Calculations in Quantum ESPRESSO with PBEsol give the density of states near the Fermi level of one candidate at a time. The search covers 15 crystals of space group Immm that contain carbon. The target is 0.14 states/eV per atom, within 0.01 states/eV per atom. Each candidate has a known volume per atom. These values come from earlier calculations and are listed below.

```json
[
  {"candidate": "Ti2VCN2", "volume per atom (Å³)": 9.16},
  {"candidate": "Ta3V2C5", "volume per atom (Å³)": 10.18},
  {"candidate": "Sc3NiC4", "volume per atom (Å³)": 10.85},
  {"candidate": "ZrTa2C3", "volume per atom (Å³)": 11.44},
  {"candidate": "Sc3FeC4", "volume per atom (Å³)": 10.78},
  {"candidate": "Sc3CoC4", "volume per atom (Å³)": 10.77},
  {"candidate": "Zr2Hf3C5", "volume per atom (Å³)": 12.43},
  {"candidate": "Nb2CrCN2", "volume per atom (Å³)": 10.05},
  {"candidate": "HfNb2CN2", "volume per atom (Å³)": 11.01},
  {"candidate": "Hf2TiC3", "volume per atom (Å³)": 11.52},
  {"candidate": "Ta2NbC3", "volume per atom (Å³)": 10.97},
  {"candidate": "Zr3Hf2C2N3", "volume per atom (Å³)": 11.99},
  {"candidate": "Zr2Hf3CN4", "volume per atom (Å³)": 11.72},
  {"candidate": "Ti3CN2", "volume per atom (Å³)": 9.48},
  {"candidate": "HfTa2V2C5", "volume per atom (Å³)": 10.36}
]
```

The choice is guided by earlier results. In crystals of space group Immm that contain carbon, a larger volume per atom mostly comes with a lower density of states near the Fermi level.

Candidate one is Ti2VCN2. Its calculated density of states near the Fermi level is 0.45 states/eV per atom.

The value is above the target. Next is Zr3Hf2C2N3, with a larger volume per atom of 11.99 Å³. It gives 0.25 states/eV per atom.

That is too high. So a crystal with a larger volume per atom comes next: Zr2Hf3C5, whose volume per atom is 12.43 Å³. It gives 0.14 states/eV per atom.

It meets the tolerance. This crystal is the answer, found after three runs.